Screening of crystals of four elements for a target minimum direct gap

Among 10 crystals of four elements, the aim was to find one with a minimum direct gap of 4.8 eV, within 0.1 eV. Each candidate was calculated separately with PBE0@PBE in GPAW 26.7.0. All crystals had first been relaxed with PBEsol, and these structures were then used for the calculations. Before the search began, the mean atomic mass of each candidate was known. It is given below.

| candidate | structure | mean atomic mass (u) |
|---|---|---|
| Ba2NaBrO6 | Fm-3m | 47.35 |
| LiNbZnO4 | P4_122 | 32.75 |
| GaTlBi2O6 | P-6m2 | 78.81 |
| K2TaSbO6 | P4/mmm | 47.69 |
| Y2Si3N4O3 | P-42_1m | 30.51 |
| Sr2MgWO6 | Fm-3m | 47.94 |
| Na3CaYTe4 | P-43m | 78.71 |
| Mg2ZnCdS4 | P3m1 | 44.33 |
| AlGaIn2Te6 | P1 | 109.19 |
| NaLaZr2O6 | Imm2 | 44.03 |

Earlier results for crystals of four elements showed that those with a higher mean atomic mass mostly had a smaller minimum direct gap, and this was used to guide the choice of candidates. The first candidate was NaLaZr2O6, with a calculated minimum direct gap of 6.5 eV. This was too high, so a crystal with a higher mean atomic mass was chosen next: Na3CaYTe4, whose mean atomic mass was 78.71 u. It gave 4.1 eV. This was too low, so a crystal with a lower mean atomic mass was chosen next: Sr2MgWO6, whose mean atomic mass was 47.94 u. It gave 5.4 eV. After three runs, the search ended without a match. Based on the results so far and the rule that guided the search, the wanted crystal should have had a mean atomic mass between 47.94 u and 78.71 u, but none of the untried candidates fell in that range. The closest result was that of Sr2MgWO6, at 5.4 eV.